At which biaxial strain in the (001) plane does the volume per atom of GeSnSe4 (I-4) reach 28.784 Å³, to within 0.030 Å³? Calculations with PBEsol in VASP can answer that. Runs are possible at -0.8, 0, +0.8 and +1.6 %, and at no other settings.

At 0 %, the starting point, the result is 28.578 Å³.

It is well established that stretching a crystal usually gives it more volume. Given that the current value is too low, +0.8 % is the natural next choice, and it yields 28.768 Å³.

Close enough: the search is complete.